**A target volume per atom among crystals that contain titanium**

Here are 12 crystals that contain titanium. We want one whose volume per atom comes to 12.47 Å³, within 0.20 Å³. Candidates are calculated one after another with CHGNet 0.3.0 in the chgnet package. We already know the mean atomic mass of all candidates. Here it is:

| candidate | structure | mean atomic mass (u) |
|---|---|---|
| Ti3VO6 | R3 | 29.1 |
| Sr2TiO4 | I4/mmm | 41.0 |
| Sr3ZrTi2O9 | P4/mmm | 39.6 |
| Ba2ZrTiO6 | P4/mmm | 51.0 |
| TiC | P6_3mc | 29.9 |
| ZrTiN2O | Cm | 36.6 |
| Ti5NbN6 | C2/m | 34.7 |
| SrTiO3 | I4/mcm | 36.7 |
| TiZn3NiSiO8 | R3m | 32.8 |
| Zr3TiO8 | I-42m | 37.5 |
| Ti3WPb3O12 | R3 | 60.1 |
| TiGa5Co | P4/mmm | 65.1 |

The choice of candidates draws on a trend seen in crystals that contain titanium. There, a higher mean atomic mass mostly goes with a larger volume per atom. The first calculation is for Ti5NbN6. It yields 9.84 Å³. The result falls short. We turn to a crystal with a higher mean atomic mass: Ba2ZrTiO6, at 51.0 u. Its result is 14.31 Å³. The last two results define a straight line. It reaches the target at a mean atomic mass of roughly 44.3 u. Sr2TiO4, at 41.0 u, is the nearest candidate left, and it gives 13.98 Å³. The result is too high. The next pick is ZrTiN2O, with a lower mean atomic mass of 36.6 u. It returns 11.26 Å³. Drawing a straight line through the last two results suggests a mean atomic mass of about 38.6 u. Next is Sr3ZrTi2O9, which comes nearest with 39.6 u. It returns 13.17 Å³. A straight line through the last two results puts the target at a mean atomic mass of about 38.5 u. Of the candidates left, Zr3TiO8 comes nearest, at 37.5 u. It gives 11.46 Å³. Here the search comes to an end. The results and the guiding rule suggest that the mean atomic mass of the wanted crystal lies between 37.5 u and 39.6 u. Every untried candidate lies outside that range. The best result, 13.17 Å³, belonged to Sr3ZrTi2O9. That closes the search after six runs.